At which biaxial strain in the (0001) plane does KZnSb (P-6m2) attain a density of 3.764 g/cm³ (tolerance 0.010 g/cm³)? This is addressed with PBEsol calculations performed in VASP 6.6.1. Calculations are available only at the following settings: 0, +1.5, +3 and +4.5 %.

At 0 %, the initial calculation yields 4.059 g/cm³. It is known that stretching a crystal usually lowers its density. As the value so far is too high, the search moves to +1.5 %, which gives 3.958 g/cm³.

From a straight line through the last two runs, the target lies at about +4.4 %. The run at +4.5 %, the closest available setting, gives 3.765 g/cm³. As this is within tolerance of the target value, no further runs are needed.